The question here is which biaxial strain in the (001) plane gives ZrTiGe2O8 (P2) a volume per atom of 11.98 Å³, to within 0.01 Å³. Calculations with MACE-MPA-0+D3(BJ), run in MACE, are used to answer it. Calculations are available only at the following settings: -1.5, -0.75, 0, +0.75 and +1.5 %.

The first run, at 0 %, gives 11.84 Å³. Because stretching a crystal usually gives it more volume, a result that is too low tells us which side to search next. The protocol takes +1.5 % and obtains 11.98 Å³. The deviation from the target is now within the tolerance. The search therefore ends after two runs.